At which shear strain between [001] and [110] does the minimum direct gap of BAs (zinc blende) reach 2.970 eV, within 0.020 eV? We answer this with LDA calculations in Elk 10.4.9. The geometries were taken from an earlier relaxation with PBEsol. Only the settings 0, +1.12, +2.25 and +3.38 % are available, so the search is limited to these values.

The first run, at +3.38 %, gives 2.810 eV.

The value from the first run, made at the extreme setting, is too low. With only one direction left, we take +1.12 % next. The result is 3.118 eV.

From the last two runs, a linear estimate points to +2.2 %. Rounding to the nearest available setting, we run at +2.25 % and obtain 2.969 eV.

The result matches the target within the tolerance, so we stop here.